**Biaxial strain in the (0001) plane as a route to a target minimum direct gap in WMoSeS3 (P3m1)**

At which biaxial strain in the (0001) plane does the minimum direct gap of WMoSeS3 (P3m1) reach 1.36 eV, within 0.02 eV? Calculations with r2SCAN+D3(BJ) in GPAW answer this. Runs could be performed at -1.2, 0, +1.2 and +2.4 % and at no other settings.

Starting at 0 %, the value obtained is 1.65 eV. Too high as it stands, the result leaves the direction open, so the next run is placed at +1.2 %. It gives 1.50 eV. The last two runs, joined by a straight line, point to about +2.3 %. The closest available setting, +2.4 %, gives 1.36 eV. Since this is within the tolerance of the target value, the search was complete after three runs.

Below, each of the runs described in this section is listed in the order in which it was made.

| strain (%) | minimum direct gap (eV) |
|---|---|
| 0 | 1.65 |
| 1.2 | 1.50 |
| 2.4 | 1.36 |